Finding the strain along [0001] under uniaxial stress that gives SiC (P6_3mc) its target electronic permittivity

This part of the work searches over strain along [0001] under uniaxial stress for SiC (P6_3mc) until its electronic permittivity matches 7.138 to within 0.006, using PBE calculations in VASP. Runs are only possible at 0, +1, +2 and +3 %.

The first run, at 0 %, gives 7.125.

A value that is too low from the very end of the range narrows things down to one side. Our next run therefore used +1 %, and it returned 7.155. Settings 0 % and +1 % are neighbours, and the target of 7.138 lies between their results, but neither result is within the tolerance. The closest is 0 %, with 7.125. A straight line between the two results reaches 7.138 at about +0.4 %.